The strain along [1-100] under uniaxial stress is adjusted until the phonon-limited hole mobility at 300 K along the stress of AlBP2 (P3m1) lies within 10.0 cm²/(V s) of 214.7 cm²/(V s). Each run uses PBEsol as implemented in Quantum ESPRESSO. Mobilities combine HSE06 bands (VASP) with GGA electron–phonon couplings (Quantum ESPRESSO). Runs could be carried out at -3, -1.5, 0, +1.5 and +3 % and at no other setting.

The initial setting is 0 %. It gives 329.8 cm²/(V s). The value exceeds the target. A second setting, -1.5 %, is tried to see how the result responds. It gives 775.7 cm²/(V s). This step went in the wrong direction. A run at +1.5 %, on the other side, yields 217.0 cm²/(V s). This result lies within the tolerance, so the search ends here.